The question is at which pressure the minimum direct gap of InAlN2 (P-4m2) reaches 1.267 eV, within 0.008 eV. Calculations with LDA in ABINIT are used to answer it. All calculations start from structures that had been relaxed with PBEsol. No settings other than 0, 1.5, 3 and 6 GPa can be run.

The initial run is made at 1.5 GPa and gives 1.249 eV.

The target lies above this value. A second run at 3 GPa is needed to see which way the value moves. It returns 1.287 eV.

The search ends without a setting inside the tolerance. The target of 1.267 eV falls between the results for the adjacent settings 1.5 GPa and 3 GPa. The better of these is 1.5 GPa, which gives 1.249 eV. Interpolating linearly between them gives roughly 2.2 GPa.